The question is: what strain along [11-20] under uniaxial stress brings the density of Ta5VC6 (P-3m1) to 12.98 g/cm³, to within 0.01 g/cm³? The calculations use PET-OMat-S in UPET. Only the following settings can be used in a run: -1.5, 0, +1.5 and +3 %.

The first run, at −1.5 %, gives 13.16 g/cm³. At this point the result is too high. It is known that stretching a crystal usually lowers its density. Applying this, the next setting is +1.5 %, and the run gives 12.98 g/cm³. The value is close enough to the target of 12.98 g/cm³, so no further run is needed.